**The share of Ag replaced by Sb at which Ag (fcc) reaches a given lattice parameter a**

Using PBE in SIESTA, we look for the share of Ag replaced by Sb that gives Ag (fcc) a lattice parameter a of 4.878 Å, within 0.040 Å. Calculations are available only at the following settings: 0, 25, 75 and 100 %.

We begin at 25 % and obtain 4.311 Å. The value is too low. Since one run alone does not show which way to go, we make a second at 75 %, which gives 4.714 Å.

Drawing a straight line through the last two results, we expect the target at about 95 %. The closest setting we can use is 100 %. It gives 4.856 Å. That is within the tolerance, and the search stops here.